The question is at which biaxial strain in the (001) plane the density of WMo3Se4S4 (Pm) reaches 6.592 g/cm³, within 0.020 g/cm³. We answer it with rev-vdW-DF2 calculations in VASP. Only the settings -2, -1, 0, +1 and +2 % can be used here, so any value in between has to be judged from these runs.

We start at −1 %. This gives 6.700 g/cm³. The current value is too high, and stretching a crystal usually lowers its density. This points to 0 % as the next setting. The run gives 6.597 g/cm³. That meets the target within the tolerance, which ends the search after two runs.